Using r2SCAN in VASP, we look for the biaxial strain in the (001) plane that brings the mean nearest-neighbour distance of Sc4InN5 (I4/m) to 2.2386 Å, within 0.0020 Å. You may choose only among -1, 0, +1 and +2 %, since no other settings can be run.

The first run, at 0 %, gives 2.2151 Å.

We know that stretching a crystal usually moves its atoms apart. With the current value too low, this points to +2 % as the next setting, which gives 2.2373 Å. With this result close enough to 2.2386 Å, the search ends after two runs.